This search covers 12 crystals of space group P2/m that contain sulfur. The target is a density of 6.22 g/cm³, within 0.10 g/cm³, calculated with r2SCAN+D3(BJ) in VASP for one candidate at a time.

Known values of the mean atomic mass for the candidates are as follows.

\begin{tabular}{lr}
\hline
candidate & mean atomic mass (u) \\
\hline
TiSeS & 53 \\
TaMoSe2S2 & 83 \\
W2SeS3 & 90 \\
ZrPtS4 & 69 \\
GeSn3S8 & 57 \\
HfSeS & 97 \\
HfPtS4 & 84 \\
TaReMo2S8 & 68 \\
ZrSnSe2S2 & 72 \\
ZrSeS & 67 \\
TiPtS4 & 62 \\
ZrSi3S8 & 36 \\
\hline
\end{tabular}

Earlier results for crystals of space group P2/m that contain sulfur show that those with a higher mean atomic mass mostly have a higher density. This guides the choice of candidates. Starting with W2SeS3, the result is 8.07 g/cm³. The value lies above the target. The next candidate has a lower mean atomic mass: TaReMo2S8, at 68 u, which gives 6.24 g/cm³. This matches the target of 6.22 g/cm³ within the tolerance, so the search is complete.